At which biaxial strain in the (0001) plane does the elastic constant C33 of AlGaInN3 (P3m1) reach 366.38 GPa, within 3.00 GPa? Calculations with PBEsol in Quantum ESPRESSO answer this. The available settings are -2.4, -1.6, -0.8 and 0 %. Runs at other settings are not possible.

Run 1 at 0 %: 359.96 GPa.
Result of the first run, at the edge of the range: too low. The search therefore moves to the only side left and runs -1.6 %, obtaining 388.90 GPa.
With the target between the results at -1.6 % and 0 %, the run at -0.8 % gives 374.20 GPa.
The target 366.38 GPa lies between the results for the neighbouring settings -0.8 % and 0 %, but neither is within the tolerance. The closest is 0 %, with 359.96 GPa. A straight line between the two results reaches the target at about -0.36 %.